Estimated Vickers hardness target across crystals that contain gallium

Target: estimated Vickers hardness of 4.2 GPa, tolerance 0.3 GPa, among 12 crystals that contain gallium. Estimated Vickers hardness is computed per candidate, using PET-MAD-S 1.6 in UPET. Formation energy of the candidates, from earlier calculations:

| candidate | formation energy (eV/atom) |
|---|---|
| Ga2In2Sb3As (Pm) | -0.26 |
| Al2GaSb2As (Cm) | -0.34 |
| GaInP2 (P3m1) | -0.40 |
| Ga2In2Sb2AsP (Cm) | -0.24 |
| Al5Ga3P4N4 (P1) | -0.70 |
| Al2GaAs2P (I-4m2) | -0.59 |
| GaInN2 (P-4m2) | -0.34 |
| AlGaSbP (Cm) | -0.37 |
| Ga5Sb3P2 (Imm2) | -0.30 |
| Al3GaInP5 (R3m) | -0.60 |
| Ga2InSbP2 (Imm2) | -0.33 |
| Ga2InAs3 (P3m1) | -0.40 |

Guide for the selection: in earlier results for crystals that contain gallium, formation energies and estimated Vickers hardnesses mostly move in opposite directions. Al2GaSb2As is run first and gives 4.8 GPa. Result too high. Next candidate Ga5Sb3P2, formation energy -0.30 eV/atom, higher than before. Result 5.6 GPa. Ga5Sb3P2 moves away from the target despite its formation energy. The rule of thumb is only rough. Result too high. Next candidate Ga2In2Sb2AsP, formation energy -0.24 eV/atom, higher than before. Result 4.1 GPa. This crystal meets the target within tolerance. The search stops here.